At which share of Nb replaced by Ta does the density of states near the Fermi level of Nb (bcc) reach 1.287 states/eV per atom, within 0.006 states/eV per atom? I ran LAK calculations in VASP to find out. The geometries used here were relaxed with PBEsol first. The runs are limited to the following settings: 0, 25, 50, 75 and 100 %.

First run at 75 %: 1.209 states/eV per atom. The value is below the target, but one run says nothing about the slope. A second run at 100 % gives 1.171 states/eV per atom.

A linear estimate gives about 24 %. The closest available setting is 25 %, with 1.267 states/eV per atom. A straight line through the last two runs reaches the target at about 9 %. The nearest available setting is 0 %, which gives 1.284 states/eV per atom. Close enough to the target of 1.287 states/eV per atom. Done after four runs.